We search 12 crystals of space group Pc for a band gap of 5.786 eV, with a tolerance of 0.200 eV, calculating one candidate at a time with HSE06@PBE in GPAW 26.7.0. Each crystal structure was first relaxed with PBEsol, and the calculations were then performed on the relaxed structures. Each candidate is listed below together with its mean atomic mass, which is known in advance.

| candidate | mean atomic mass (u) |
|---|---|
| Mg2SiGeN4 | 25.7 |
| Nb2AsPO8 | 35.0 |
| KH2Br3O | 42.4 |
| Li2AlGaO4 | 21.8 |
| HfGeO4 | 52.5 |
| Li2GeSnN2O2 | 33.2 |
| TaAsO4 | 53.3 |
| HfWN2O2 | 70.4 |
| Zn2GeSnN4 | 47.3 |
| NaInI2O6 | 48.8 |
| Na2BeSiO4 | 18.4 |
| Zn2SiSnN4 | 41.7 |

Among crystals of space group Pc, a higher mean atomic mass has mostly gone with a smaller band gap in earlier results. This helps us decide which candidate to try.

We start with Li2GeSnN2O2. Its band gap is calculated to be 3.619 eV. Since the value is too low, we try Na2BeSiO4, whose mean atomic mass is lower at 18.4 u. The result is 6.351 eV. The last two results, joined by a straight line, point to a mean atomic mass near 21.5 u. We therefore try Li2AlGaO4 (21.8 u), the nearest remaining candidate, and obtain 5.864 eV. The target of 5.786 eV is met within the tolerance, so this is the crystal we wanted.